Searching among crystals of space group I-4m2 for a set value of formation energy

The question is which of 8 crystals of space group I-4m2 has a formation energy of −2.019 eV/atom, within 0.070 eV/atom. The formation energy is calculated one candidate at a time with PBE in VASP. The candidates and their volumes per atom, known from earlier calculations, are shown in the table below.

```
candidate     volume per atom (Å³)
AlGa4Sb5                      30.1
PbSb                          31.7
La2Zr3ZnO10                   14.5
GeBiSbS4                      24.2
ScAl2Ga4InN8                  12.3
GaIn2P3                       24.5
FeCoPt2                       13.7
VGaO4                         11.3
```

For crystals of space group I-4m2, earlier results link the volume per atom and the formation energy. Where the volume per atom is larger, the formation energy is mostly higher. This guides the selection. The search begins with GeBiSbS4, which gives a formation energy of −0.170 eV/atom. The target is lower than this result. A candidate with a smaller volume per atom is therefore chosen. VGaO4, at 11.3 Å³, gives −1.996 eV/atom. This is the crystal that was looked for. No further candidates need to be checked.